Looking among crystals that contain niobium for one with the wanted volume per atom

Using r2SCAN+SOC in the unnamed code, the volume per atom of 13 crystals that contain niobium is calculated one at a time until one comes to 18.44 Å³, within 0.30 Å³.

The table below gives the known mean atomic mass of each candidate.

| candidate | mean atomic mass (u) |
|---|---|
| TaNb2W5 (I4/mmm) | 160.7 |
| NbRu (Cmmm) | 97.0 |
| NbMo3N4 (P-6m2) | 54.6 |
| NbP (WC type) | 61.9 |
| NbMo (R-3m) | 94.4 |
| Ta5Nb3N8 (Amm2) | 81.0 |
| TaNb5 (F-43m) | 107.6 |
| TiNb2Si6 (C222) | 44.7 |
| TaNbVN3 (P-6) | 61.1 |
| Nb2GeC (P6_3/mmc) | 67.6 |
| ZrNb2CN2 (P3m1) | 52.8 |
| Ti7NbC4 (R3m) | 39.7 |
| Nb2V2CN3 (P3m1) | 42.7 |

For crystals that contain niobium, earlier results suggest that the mean atomic mass and the volume per atom mostly rise together: a higher mean atomic mass tends to mean a larger volume per atom. I chose the candidates with this in mind. I started with NbP, which gave 16.02 Å³. Since the result is below the target, I moved to a higher mean atomic mass and took NbRu (97.0 u), which gave 15.78 Å³. Against the rule of thumb, NbRu took the result further from the target. So the mean atomic mass is only part of the picture, and the search continues. Since the result is below the target, I moved to a higher mean atomic mass and took TaNb5 (107.6 u), which gave 18.61 Å³. That matches the target of 18.44 Å³ within the tolerance, so this is the crystal I was looking for. It took three runs to find it.